Using HSE06 in VASP, we calculate the minimum direct gap of 11 crystals of space group Cmc2_1 one by one until a value of 1.5 eV, within 0.2 eV, turns up. The crystal structures had been relaxed with r2SCAN before these calculations.

For each candidate, the mean atomic mass is known in advance:

| candidate | mean atomic mass (u) |
|---|---|
| BaSrHgP2 | 97.5 |
| MgZn2O3 | 33.8 |
| MgZrTiO5 | 30.4 |
| Li2SiO3 | 15.0 |
| BaSrCdP2 | 79.9 |
| VZn2N3 | 37.3 |
| MgZn2S3 | 41.9 |
| Cu2SiS3 | 41.9 |
| TaZn2N3 | 59.0 |
| BaSrZnP2 | 70.5 |
| In3As2P | 87.5 |

For crystals of space group Cmc2_1, earlier results show that the minimum direct gap is mostly smaller where the mean atomic mass is higher. We let this guide the search.

First up is MgZn2S3, which gives 3.7 eV. The last value is too high. A higher mean atomic mass points to BaSrZnP2, at 70.5 u, which gives 1.5 eV. This is the crystal we were looking for, so the search ends here.